Tuning the mean nearest-neighbour distance of Al6As2PN3 (Cm) by strain along [001] under uniaxial stress

The aim was to find the strain along [001] under uniaxial stress at which Al6As2PN3 (Cm) attained a mean nearest-neighbour distance of 2.027 Å within 0.001 Å. Calculations were performed with PET-OMAD-S in UPET 0.3.1. Only the settings -4.5, -3, -1.5 and 0 % were available for the calculations.

We started at 0 % and obtained 2.037 Å.

The value obtained so far was too high. Since stretching a crystal usually moves its atoms apart, the search moved to -3 %, which gave 2.030 Å.

A linear estimate based on the last two runs gave about -4.3 %, and the next calculation was made at the nearest setting, -4.5 %. It gave 2.027 Å.

The result was accordingly accepted as matching the target of 2.027 Å, and the search was stopped.